Calculations with PBEsol in GPAW 26.7.0 are used to find the pressure for which Hf3Pt (P6_3/mmc) attains a density of states near the Fermi level of 1.02 states/eV per atom, to within 0.01 states/eV per atom. The settings considered here are restricted to 0, 2.5, 5 and 10 GPa.

An initial run is made at 10 GPa and results in 0.95 states/eV per atom.

The first calculation used the setting at one end of the range and gave a value below the target. The search was accordingly restricted to the remaining side, where 2.5 GPa yielded 1.02 states/eV per atom. The target is thus reached within the tolerance, and the search was completed after two runs.